# Setting the strain normal to the plane of MnPt (P4/mmm) by biaxial strain in the (110) plane

The strain normal to the plane of MnPt (P4/mmm) depends on the biaxial strain in the (110) plane. Target: 0.483 %, tolerance 0.100 %. Each run is an optB88-vdW calculation in VASP. The run grid is fixed at -1, -0.5, +0.5 and +1 %. Points between these settings cannot be run.

Start at +0.5 %. Result: −0.549 %. The last result was too low. The next step follows because a crystal that is stretched in a plane usually gets thinner across it. It is −1 %, which gives 1.042 %. By a straight line through the last two results, the target lies at about −0.47 %. Closest setting: −0.5 %. It gives 0.526 %. This is within the tolerance. The search ends after three runs.